## Which of the crystals of two elements has the required volume per atom

We searched 11 crystals of two elements for a volume per atom of 18.99 Å³ (tolerance 0.70 Å³), calculating one candidate after another with PBEsol+D3(BJ) in VASP. For all candidates the mean atomic mass is already available:

```
candidate          mean atomic mass (u)
NbB2 (P6/mmm)                        38
CuO (P4_2/mmc)                       40
CdS (rock salt)                      72
HfTe2 (CdI2 type)                   145
TiNi (CsCl type)                     53
Fe2Ge (P6_3/mmc)                     61
InSe (C2/m)                          97
CrTe2 (P-3m1)                       102
BaZn (CsCl type)                    101
TiTe2 (P4/mmm)                      101
WSe2 (P6_3/mmc)                     114
```

Going by earlier results for crystals of two elements, candidates with a higher mean atomic mass should mostly have a larger volume per atom, so the choice is made on that basis.

The search starts with InSe, giving 23.86 Å³.

Too high. A lower mean atomic mass should help, so CdS (72 u) comes next, giving 19.13 Å³.

This meets the target of 18.99 Å³, so it is the crystal in question.